**Searching films that contain tin for a target surface energy**

The aim is to find, among 8 films that contain tin, a crystal whose surface energy is 1.5 J/m² within 0.1 J/m². Each candidate is calculated in turn with r2SCAN+SOC in the unnamed code. The table lists the mean nearest-neighbour distance for each candidate, taken from earlier calculations.

| candidate | crystal structure | film | mean nearest-neighbour distance (Å) |
|---|---|---|---|
| Cu3Sn(001) | Pmmn | 14.3 Å | 2.5919 |
| CaRu4Sn6(001) | I-42m | 4.9 Å | 2.7737 |
| TaSn2(101) | I4/mcm | 10.8 Å | 2.8164 |
| Ti3Sn(10-11) | P6_3/mmc | 6.9 Å | 2.7071 |
| Cu2SnTe3(010) | Imm2 | 19.3 Å | 2.5872 |
| CuAuSn(100) | I4/mmm | 6.1 Å | 2.6477 |
| Mg2PtSn(11-20) | P6_3/mmc | 11.5 Å | 2.6835 |
| RuSn2(100) | I4/mcm | 12.7 Å | 2.6913 |

Among films that contain tin, a larger mean nearest-neighbour distance mostly goes with a higher surface energy, according to earlier results. The choice of candidate follows this. The search starts with RuSn2(100), which gives 1.1 J/m². Too low, so the search moves to a larger mean nearest-neighbour distance. CaRu4Sn6(001), at 2.7737 Å, gives 1.4 J/m². This crystal meets the target within the tolerance, which ends the search.